At which biaxial strain in the (001) plane does Sc3CoC4 (Immm) have a density of 4.451 g/cm³? A deviation of up to 0.010 g/cm³ is accepted. The search uses PBEsol calculations run in VASP 6.6.1. Runs are possible only at the following settings: 0, +1.5, +3 and +4.5 %.

The first run is made at +1.5 %. It gives 4.541 g/cm³. Status: the value is too high. Known relation: stretching a crystal usually lowers its density. Next setting: +4.5 %. Result: 4.356 g/cm³. By a straight line through the last two points, the target lies near +3.0 %. +3 % is the nearest setting available. It yields 4.446 g/cm³. The target of 4.451 g/cm³ is met within the tolerance. The search stops here.